Searching films with (110) faces for a target maximum atomic spin moment

The goal is to find, among 11 films with (110) faces, one with a maximum atomic spin moment of 2.90 μB ± 0.10 μB. Each candidate is calculated with PBE in SIESTA. Structure relaxation was done earlier, with PBEsol. The density of states near the Fermi level of each candidate is known from earlier calculations:

\begin{tabular}{lrrr}
\hline
candidate & crystal structure & film & DOS within 0.2 eV of the Fermi level (states/eV per atom) \\
\hline
NiCuPd2(110) & – & 8 Å, Cu at the surface & 1.4 \\
FeNi(110) & P4/mmm & 3.5 Å & 1.0 \\
Ni(110) & fcc & 6.1 Å & 1.7 \\
FeCoB(110) & Fmmm & 7.1 Å & 0.7 \\
VNiP(110) & half-Heusler & 3.8 Å & 1.2 \\
MnCo2Si(110) & Heusler & 7.9 Å & 0.7 \\
Mn2CoNi(110) & P4/mmm & 4.0 Å & 1.2 \\
Mn2ZnAl(110) & P4/mmm & 7.7 Å & 0.8 \\
MnZn(110) & CsCl type & 10.4 Å & 0.7 \\
FePt2Mo(110) & P4/mmm & 3.8 Å & 0.8 \\
FeRu2Sn(110) & Heusler & 6.5 Å & 1.0 \\
\hline
\end{tabular}

Earlier results for films with (110) faces show that those with a higher density of states near the Fermi level mostly have a smaller maximum atomic spin moment. This guides the choice of the next candidate. For Ni(110), the first candidate, the calculated maximum atomic spin moment is 0.77 μB. That is too low, so a crystal with a lower density of states near the Fermi level comes next: FeNi(110), with a density of states near the Fermi level of 1.0 states/eV per atom. It gives 2.93 μB. It is the crystal that was looked for, found after two runs.